Among 15 crystals that contain zirconium, one with a Young's modulus of 150.09 GPa, within 10.00 GPa, is to be found. Candidates are calculated one by one with PET-MAD-S 1.6 in UPET 0.3.1. Before the search, we gather the volume per atom of each candidate from earlier calculations into a table.

```
candidate            volume per atom (Å³)
ZrO2 (P4_2/mnm)                      12.9
ZrHfN2 (P4/nmm)                      11.9
ZrNb4C2N3 (R-3m)                     11.4
ZrHf6TiC2N6 (Pm)                     11.7
Zr2SiN4 (I-42d)                      12.6
ZrHf2Ti2N5 (I4/mmm)                  11.0
CaZrGa2Pb2 (Amm2)                    24.7
ZrTaSi2 (Pmmm)                       16.9
Zr4Nb3N7 (C2/m)                      11.6
ZrSi2C3 (P6_3mc)                     12.3
CsRb2KZr2F12 (P3m1)                  17.5
Zr3CN2 (Immm)                        12.5
Zr3TiPt4Si4 (Pm)                     16.0
ZrOs (CsCl type)                     17.5
ZrHfN2 (P3m1)                        11.8
```

We can be guided by a trend seen before in crystals that contain zirconium: those with a larger volume per atom mostly have a lower Young's modulus.

Our first choice is ZrHf2Ti2N5, which gives 340.73 GPa.

Since the value is too high, we look for a larger volume per atom. CsRb2KZr2F12, at 17.5 Å³, gives 35.40 GPa.

The linear estimate from the last two results is a volume per atom of about 15.1 Å³. We take Zr3TiPt4Si4, whose volume per atom of 16.0 Å³ is nearest, and obtain 216.09 GPa.

From a straight line through the last two results we estimate a volume per atom of 16.5 Å³. The nearest candidate left is ZrTaSi2, with 16.9 Å³, giving 148.60 GPa.

Since this crystal meets the target, the search is finished after four runs.